Using r2SCAN in the unnamed plane-wave code, we look for the share of Sn replaced by Ge that brings the lattice parameter a of SiSn (rock salt) to 5.5406 Å, allowing a tolerance of 0.0200 Å. Calculations are available only at the following settings: 0, 25, 50, 75 and 100 %.

At 0 %, the initial run returns 5.6153 Å. With the extreme setting already giving too high a value, the search can only proceed in one direction. The next run therefore uses 25 %, and the value it gives is 5.5309 Å. With the result now inside the tolerance, the search ends. It required two runs in all. To reach exactly 5.5406 Å, an interpolation between the runs suggests a setting of about 22.1 %.